### The biaxial strain in the (0001) plane at which GaInSe2 (P-6m2) reaches a target effective hole mass

At which biaxial strain in the (0001) plane does the effective hole mass of GaInSe2 (P-6m2) come to 0.295 mₑ, within 0.005 mₑ? Calculations with r2SCAN+D3(BJ) in GPAW 26.7.0 are used to answer this. Calculations are available only at the following settings: -1.6, -0.8, 0, +0.8 and +1.6 %.

The first setting tried is +0.8 %, and the value there is 0.279 mₑ. The value is too low. As a single run gives no direction, a second is made at +1.6 %, giving 0.248 mₑ. Reversing direction, the next run is made at 0 %, and gives 0.304 mₑ. Between the adjacent settings 0 % and +0.8 % the result passes through the target of 0.295 mₑ, but neither value is within the tolerance, so no setting is found. Of the two, 0 % comes closest, at 0.304 mₑ. By linear interpolation the target corresponds to approximately +0.29 %.

Below, the runs set out above are listed in full, in the order in which they were made.

```
strain (%)  hole mass (mₑ)
0.8                  0.279
1.6                  0.248
0                    0.304
```